For Sb6Te8S (single layer), the minimum direct gap depends on the biaxial strain in its plane. We look for the setting that gives 0.824 eV, within 0.010 eV, using AM05 in SIESTA. The choice is restricted. Runs are possible at 0, +0.8, +1.6 and +2.4 %, and not at values in between.

The first run, at 0 %, gives 0.885 eV.

The first setting tried was the outermost one available. The value it produced was too high. Only one direction is left open. The next run uses +1.6 % and returns 0.738 eV.

A straight line through the last two runs reaches the target at about +0.66 %. The nearest available setting is +0.8 %, which gives 0.830 eV.

We are now within the tolerance, and the search is complete.

The runs described so far are gathered below. Each row is one run, listed in the order in which it was made.

```
strain (%)  minimum direct gap (eV)
0                             0.885
1.6                           0.738
0.8                           0.830
```